Which of 16 films with (11-20) faces that contain phosphorus has a work function of 4.792 eV within 0.050 eV? To answer this, the work function was calculated candidate by candidate using PBEsol in Quantum ESPRESSO. The table below lists the mean nearest-neighbour distance of each candidate as known from earlier calculations.

| candidate | crystal structure | film | mean nearest-neighbour distance (Å) |
|---|---|---|---|
| NiMoP2(11-20) | P6_3/mmc | 6.6 Å | 2.24 |
| WP(11-20) | WC type | 4.8 Å | 2.42 |
| TiP(11-20) | P6_3/mmc | 8.6 Å | 2.37 |
| In2SbP(11-20) | R-3m | 5.9 Å | 2.71 |
| NbP(11-20) | WC type | 4.9 Å | 2.48 |
| B2PN(11-20) | R3m | 4.3 Å | 1.61 |
| In2AsP(11-20) | R-3m | 9.8 Å | 2.69 |
| CdSiP2(11-20) | R3m | 5.9 Å | 2.28 |
| MoP(11-20) | WC type | 4.8 Å | 2.39 |
| TaP(11-20) | WC type | 6.6 Å | 2.46 |
| Nb2PC(11-20) | P6_3/mmc | 6.5 Å | 2.22 |
| W3P2N(11-20) | – | 10 Å, N at the surface | 2.27 |
| ZnSiP2(11-20) | R3m | 5.7 Å | 2.23 |
| ZrMoP2(11-20) | P-6m2 | 4.9 Å | 2.45 |
| ZnPbPN(11-20) | P3m1 | 5.7 Å | 2.10 |
| Co2PBr(11-20) | P-6m2 | 6.4 Å | 2.19 |

Within films with (11-20) faces that contain phosphorus, earlier results link a larger mean nearest-neighbour distance to a smaller work function in most cases. The candidates were chosen on this basis.

Starting with CdSiP2(11-20), the work function comes out as 5.270 eV. To lower the result, a candidate with a larger mean nearest-neighbour distance was selected: NbP(11-20), with 2.48 Å. It gives 4.382 eV. A straight line through the last two results puts the target at a mean nearest-neighbour distance of about 2.39 Å. Of the remaining candidates, MoP(11-20) (2.39 Å) comes nearest and gives 4.807 eV. With this result within the tolerance, the search is complete. It required three runs.